At which biaxial strain in the (110) plane does the in-plane stress of NaMnAs (P4/nmm) reach 1.0 GPa, within 0.2 GPa? This question is answered by calculations with PBEsol in Quantum ESPRESSO. Runs are available at -2.4, -1.2, +1.2 and +2.4 % and at no other settings.

We begin at +2.4 % and obtain 1.9 GPa.

It is known that more stretching needs more tensile stress. With the present value too high, the search therefore continues with +1.2 %, and the result is 1.0 GPa.

This meets the target: at +1.2 %, the value is 1.0 GPa.